Calculations with LAK in VASP 6.6.1 are used to search 11 crystals that contain magnesium. The target is an effective electron mass of 0.24 mₑ, with a tolerance of 0.01 mₑ. One candidate is calculated at a time. The geometries were not relaxed with the same method. They had been relaxed with r2SCAN in advance.

Earlier calculations give the band gap for every candidate. The following table lists them.

```
candidate     structure  band gap (eV)
Mg2Zn2SiGeO8         Cm           2.97
Mg2CdWO6           Imm2           2.08
Mg2PbS3O12       P6_3/m           4.81
Na2Mg2SbP            Cm           1.13
Mg2SiGeSe6           R3           0.86
MgCd2S3            Imm2           2.59
Na2MgSiO4        C222_1           4.41
MgZnSiO4             Cm           3.22
La2MgSiO6        P4/mmm           3.81
MgCd4HgSeS5          Cm           1.74
Mg4Si3GeN8           P1           4.78
```

Earlier results suggest a rule that holds for crystals that contain magnesium. Where the band gap is larger, the effective electron mass is mostly larger as well. We follow this rule in choosing candidates.

1. First, MgZnSiO4 is calculated. Its effective electron mass is 0.40 mₑ.
2. The result lies above the target. We therefore turn to a crystal with a smaller band gap: MgCd2S3, at 2.59 eV. Its value is 0.23 mₑ.

This crystal meets the requirement, and the search ends.